### Searching among crystals that contain antimony for a target volume per atom

This section seeks, among 10 crystals that contain antimony, one whose volume per atom is 11.193 Å³ within 0.700 Å³. Each candidate is calculated in turn with MACE-MPA-0 in MACE. For all candidates, the known mean atomic mass is given in the following table.

```
candidate	mean atomic mass (u)
CdSnSb2 (I-42d)	118.7
Al4InSb4P (I-4)	74.1
GeSnSb2TeSe4 (Cm)	97.6
NaSbTeSe (R3m)	87.8
Li2CuSb (F-43m)	49.8
InCo4Ni2Sb (R-3m)	73.7
AlB2Sb2P (P3m1)	53.8
Sc6FeSb2 (P-62m)	63.2
Li2TaSbO6 (R-3)	41.3
La2MoSbTe2 (P-4m2)	125.1
```

Among crystals that contain antimony, a higher mean atomic mass has mostly gone with a larger volume per atom in earlier results, and the choice of candidates follows this.

1. The first candidate is InCo4Ni2Sb, with a volume per atom of 12.844 Å³.
2. Since the value is too high, a crystal with a lower mean atomic mass is chosen next. This is AlB2Sb2P, with 53.8 u, and it gives 18.632 Å³.
3. Moving away from the target, the result for AlB2Sb2P runs against the rule of thumb, and mean atomic mass evidently is not all that counts. The search goes on. With the value too high, Li2TaSbO6 follows, having a lower mean atomic mass of 41.3 u. It gives 10.904 Å³.

With this result inside the tolerance, the search among crystals ends after three runs.